Target: a minimum direct gap of 1.7 eV within 0.1 eV, among 12 crystals that contain gallium. Each candidate was calculated individually with LDA using GPAW 26.7.0 with local orbitals. The calculations used crystal structures that had been relaxed with r2SCAN. Known values of the mean atomic mass for the candidates are as follows.

| candidate | structure | mean atomic mass (u) |
|---|---|---|
| Ga2S3 | Imm2 | 47 |
| Ga2Se3 | Imm2 | 75 |
| Al5Ga3As8 | P1 | 59 |
| GaP | zinc blende | 50 |
| Sc5GaN6 | P-6m2 | 32 |
| GaAlP2 | I-42d | 40 |
| AlGa2As3 | P3m1 | 65 |
| AlGa3SbAs3 | Pmm2 | 73 |
| Sc3Al2GaN6 | Amm2 | 29 |
| GaAlAs2 | I-42d | 62 |
| Ga2Se2S | Cm | 66 |
| AlGa2B3N6 | Cm | 24 |

The choice of candidates relied on earlier results for crystals that contain gallium, in which the minimum direct gap is mostly smaller where the mean atomic mass is higher.

First, AlGa3SbAs3 was calculated. The result is 0.2 eV.

Too low. Moving to a lower mean atomic mass, the next candidate is Ga2S3 (47 u), which yields 1.3 eV.

From a straight line through the previous two results, the target corresponds to a mean atomic mass of about 38 u. GaAlP2, at 40 u, is nearest among those left. Its result is 1.5 eV.

Linear estimate: a mean atomic mass of about 33 u. Nearest remaining candidate: Sc5GaN6, with 32 u. Result: 1.5 eV.

This is below the target, so a crystal with a lower mean atomic mass was chosen next: Sc3Al2GaN6, whose mean atomic mass is 29 u. It gives 1.7 eV.

With this result within the tolerance, the search is complete. It required five runs.